The aim is to find, among 11 films with (001) faces, a crystal whose ionisation energy is 8.7 eV within 0.2 eV. Each candidate is calculated in turn with LDA in CP2K. The crystal structures were relaxed beforehand with PBE.

From earlier calculations, the band gap of every candidate is already known.

| candidate | crystal structure | film | band gap (eV) |
|---|---|---|---|
| Sc4InN5(001) | I4/m | 4.5 Å | 1.39 |
| MgTiO3(001) | C2/m | 17.8 Å | 2.05 |
| GaInO3(001) | C2/m | 17.9 Å | 0.35 |
| SiGe6(001) | C2/m | 9.2 Å, H-capped | 0.77 |
| Al2O3(001) | C2/m | 5.5 Å | 2.84 |
| MgSiO3(001) | C2/m | 22.2 Å | 2.43 |
| AgCl(001) | rock salt | 16.8 Å | 0.65 |
| Sc2AlN3(001) | Immm | 18.5 Å | 0.58 |
| NaVO3(001) | C2/c | 8.4 Å | 2.83 |
| CaZnF4(001) | I4_1/a | 5.6 Å | 4.88 |
| ScAlO3(001) | C2/m | 12.8 Å | 3.70 |

Within films with (001) faces, band gap and ionisation energy mostly rise together in earlier results, with a larger band gap giving a higher ionisation energy. This guides which candidate comes next.

The first candidate is Sc2AlN3(001), and its ionisation energy comes out as 3.7 eV. The value falls short, so the next candidate has a larger band gap: CaZnF4(001) (4.88 eV), giving 8.6 eV. That meets the target: CaZnF4(001), with 8.6 eV, found in two runs.